**Finding the biaxial strain in the (010) plane at which OsAs2 (Pnnm) has the volume per atom we want**

Take OsAs2 (Pnnm). We change its biaxial strain in the (010) plane until the volume per atom is 17.28 Å³, within 0.02 Å³. The calculations are LDA, done in SIESTA 5.4.2. Nothing between the listed points is computed. The available settings are 0, +0.5, +1 and +1.5 %.

The first run is at 0 %. It gives 16.87 Å³. The value came out too low. What we know is that stretching a crystal usually gives it more volume. So +0.5 % is the sensible next step. It gives 17.01 Å³.

From a straight line through the last two runs, the target sits at roughly +1.46 %. Running at +1.5 %, the closest option, gives 17.28 Å³. That result falls inside the tolerance. The search ends here, with three runs in total.